## Exercise: searching crystals that contain zinc for a wanted band gap

Exercise: which of 9 crystals that contain zinc has a band gap of 3.539 eV, within 0.090 eV? The band gap is calculated with rMGGAC in VASP, one candidate at a time. All structures were first relaxed. This was done with r2SCAN.

For every candidate we already know the mean atomic mass. The table gives it.

```
candidate    structure  mean atomic mass (u)
ZnTe       zinc blende                 96.49
CsZnAs           P-6m2                 91.07
Mg3ZnO4          P-43m                 25.29
CsZnSb           P-6m2                106.68
Zn4TeSe3         Pm-3m                 78.25
ZnGeO3             R-3                 37.20
ZnSe       zinc blende                 72.18
CsZnP            P-6m2                 76.42
Mg3ZnSe4         P-43m                 56.77
```

What do earlier results tell us? For crystals that contain zinc, the band gap is mostly smaller when the mean atomic mass is higher. We pick candidates with this in mind.

The first candidate is ZnSe. Its band gap comes out as 2.703 eV.

The value falls short of the target. Next is ZnGeO3, with a lower mean atomic mass, namely 37.20 u. The calculation gives 3.394 eV.

The last two results define a straight line. On it, the target falls at a mean atomic mass of about 29.86 u. Mg3ZnO4 comes closest, with 25.29 u, and gives 3.493 eV.

The search ends here, since this crystal is the one we looked for.